The question addressed is which of 11 films that contain lead reaches an electron affinity of 1.974 eV, within 0.040 eV. The electron affinity is obtained candidate by candidate from HSE06 calculations in VASP 6.6.1. The calculations were performed on structures that had been relaxed with PBE beforehand. The band gap of each candidate is known from earlier calculations and is listed below.

| candidate | crystal structure | film | band gap (eV) |
|---|---|---|---|
| CdPbTeSe(11-20) | R3m | 4.4 Å | 2.73 |
| Pb2TeSe(11-20) | R-3m | 4.5 Å | 1.91 |
| Pb5TeS4(010) | C2/m | 6.5 Å | 0.72 |
| SnPb2Se2S(11-20) | P3m1 | 8.6 Å | 1.54 |
| PbF2(010) | Pnma | 7.8 Å | 5.68 |
| PbS(001) | rock salt | 15.0 Å | 1.39 |
| PbSb2O6(11-20) | P-31m | 10.8 Å | 3.53 |
| SnPb4Te4Se(100) | Imm2 | 9.1 Å | 1.16 |
| SnPbTeS(010) | Cm | 4.4 Å | 1.81 |
| Sn4PbTe5(110) | I4/mmm | 12.9 Å | 0.96 |
| MgPbTeSe(11-20) | R3m | 6.4 Å | 1.30 |

Among films that contain lead, a larger band gap has in earlier results mostly gone with a smaller electron affinity, and the selection is guided accordingly. SnPbTeS(010) is calculated first. Its electron affinity is 3.288 eV. The value is above the target. A larger band gap is therefore sought, and PbF2(010) (5.68 eV) is calculated next, giving 1.998 eV. The search among the crystals is therefore complete, with this crystal meeting the target of 1.974 eV.